I searched for the biaxial strain in the (0001) plane that gives Ag3As (P6_3cm) a mean nearest-neighbour distance of 2.6779 Å, accepting a deviation of 0.0010 Å. All runs used PET-OMAD-S with UPET 0.3.1. Calculations can only be run at the following settings: 0, +1.5, +3 and +4.5 %.

At 0 %, the calculation gives 2.6803 Å. An extreme setting was used first, and the value it produced is too high. The remaining options are all on one side, so the next run is at +3 %, with the result 2.6586 Å. Between 0 % and +3 % the target is crossed, so I chose +1.5 % within that interval. The result was 2.6740 Å. The search ends without a suitable setting. The target of 2.6779 Å lies between the results for 0 % and +1.5 %, which are neighbouring settings, but neither result falls within the tolerance. The closer of the two is 0 %, with 2.6803 Å. A linear interpolation between the two results reaches the target at roughly +0.6 %.